A target minimum optical phonon frequency among crystals of space group P3m1

The aim is to find, among 11 crystals of space group P3m1, one with a minimum optical phonon frequency of 91.7 cm⁻¹ (tolerance 4.0 cm⁻¹). Each candidate is calculated in turn with revPBE+D3(BJ) in CP2K 2026.2. Each candidate's mean nearest-neighbour distance, from earlier calculations:

| candidate | mean nearest-neighbour distance (Å) |
|---|---|
| ZnSnN2 | 2.045 |
| CdHgTeSe | 2.700 |
| ZnGeN2 | 1.877 |
| Al3As2P | 2.385 |
| ZnSiN2 | 1.772 |
| LiBSe2 | 2.087 |
| Al2InP2N | 2.230 |
| Zn2Hg2SeS3 | 2.406 |
| Si3Ge2PbC2 | 2.072 |
| AlInAsP | 2.455 |
| Si3Ge2SnC2 | 2.061 |

Earlier results show that, for crystals of space group P3m1, the minimum optical phonon frequency is mostly lower when the mean nearest-neighbour distance is larger. This guides which candidate comes next.

The search begins with Al3As2P, at 66.5 cm⁻¹. Too low. Next is Al2InP2N, with the smaller mean nearest-neighbour distance of 2.230 Å, giving 54.4 cm⁻¹. The result for Al2InP2N went against the expected trend, so factors besides the mean nearest-neighbour distance matter. The search goes on. Since the value is too low, we pick ZnSnN2 with its smaller mean nearest-neighbour distance (2.045 Å) and obtain 92.6 cm⁻¹. That matches 91.7 cm⁻¹ within tolerance, and this crystal is the one looked for, found after three runs.